The aim is to find the share of Se replaced by S at which HgSe (wurtzite) has a Debye temperature of 157.6 K, to within 1.0 K. Calculations were performed with PBEsol using the unnamed plane-wave code. The search is restricted to the computed settings, namely 0, 25, 50, 75 and 100 %.

The first run, at 100 %, gives 164.6 K. A value that is too high at the outermost setting leaves only one direction open. This was the outcome of the first run, and the search continued with 50 %, which gave 151.9 K. A linear estimate from the last two results places the target near 72 %. The closest setting, 75 %, gives 157.6 K. This is within the tolerance, and the search ends here.

All of the runs described in this section appear in the table below, ordered as they were performed.

| share replaced (%) | elastic Debye temperature (K) |
|---|---|
| 100 | 164.6 |
| 50 | 151.9 |
| 75 | 157.6 |